# Tuning the minimum direct gap of C (diamond) by shear strain ε_xy

To pin down the shear strain ε_xy at which C (diamond) had a minimum direct gap of 5.27 eV, within 0.03 eV, a series of r2SCAN runs was made in the unnamed plane-wave code. Only a fixed set of settings was available for the simulations: 0, +0.29, +0.57, +0.86, +1.14, +1.43, +1.71 and +2 %.

At 0 %, the starting point, the result was 5.90 eV. An extreme setting opened the search and produced a value above the target. The next step therefore went the only way left, to +0.29 %, where the result was 5.80 eV.

The last two runs, joined by a straight line, pointed to roughly +1.83 %. At +1.71 %, the closest setting on offer, the result was 5.35 eV. A straight line through the last two runs reached the target at about +1.96 %. The nearest available setting was +2 %, which gave 5.26 eV. That was close enough to 5.27 eV, and the search ended after four runs.